Among 15 films that contain indium, one with an ionisation energy of 5.83 eV within 0.09 eV is sought. Each candidate is calculated separately using HSE06 in VASP. The calculations used crystal structures relaxed with PBE.

Earlier calculations provide the band gap for all candidates, as listed below.

| candidate | crystal structure | film | band gap (eV) |
|---|---|---|---|
| GaInAsP(11-20) | R3m | 8.3 Å | 1.86 |
| GaInP2(11-20) | P3m1 | 8.1 Å | 2.39 |
| La2YSc2InN6(010) | – | 7 Å, La at the surface | 1.08 |
| InBPN(11-20) | R3m | 6.8 Å | 1.24 |
| Sc2InN3(10-10) | P-3m1 | 11.3 Å | 0.85 |
| AlInAsP(11-20) | R3m | 6.2 Å | 1.11 |
| ScInN2(110) | P4/mmm | 6.9 Å | 0.48 |
| InCuTe2(11-20) | P3m1 | 6.6 Å | 1.12 |
| GaIn2SbP2(11-20) | P3m1 | 6.4 Å | 1.06 |
| AlGaIn2Sb4(010) | Cm | 11.4 Å | 1.18 |
| GaIn2Sb2As(11-20) | P3m1 | 4.5 Å | 1.77 |
| LaYSc2In2N6(110) | – | 10 Å, La at the surface | 1.28 |
| AlGaInAs3(100) | Imm2 | 6.2 Å | 0.86 |
| InN(10-10) | wurtzite | 6.2 Å | 1.34 |
| In2AsP(11-20) | R3m | 8.6 Å | 1.63 |

The choice was guided by earlier results for films that contain indium, in which a larger band gap mostly comes with a higher ionisation energy.

LaYSc2In2N6(110) is calculated first. Its ionisation energy is 3.43 eV. Because the result is too low, GaInP2(11-20) is calculated next, as its band gap of 2.39 eV is larger. It gives 5.84 eV. With this result the search is complete: this crystal is the one required.